Here is how I looked for the share of As replaced by P that brings the volume per atom of Ga7Sb3As4 (R3) to 24.284 Å³, within 0.100 Å³. All runs used PBE in the unnamed code. Keep in mind that the calculations can only be done at 0, 25, 50, 75 and 100 %.

First I tried 75 % and got 24.785 Å³. Since the value was too high and a single run gives no direction, I tried 50 % next and got 25.248 Å³. On the other side, at 100 %, the result was 24.331 Å³, after the last step had gone the wrong way. This lands close enough to the target of 24.284 Å³, and the search ended after three runs.